This search asks at which share of Zn replaced by Hg ZnS (zinc blende) reaches a Debye temperature of 187.7 K, within 10.0 K. VASP 6.6.1 with PBEsol supplies the values. Only the settings 0, 25, 50, 75 and 100 % are available for a run, and the search stays within them.

A first run at 25 % returns 278.0 K. Too high, and with only one run we cannot yet choose a direction. At 50 %, the second run yields 231.4 K. A linear estimate from the last two runs puts the target near 73 %. We run the nearest available setting, 75 %, and obtain 193.0 K. That is close enough to the target of 187.7 K, and the search ends here.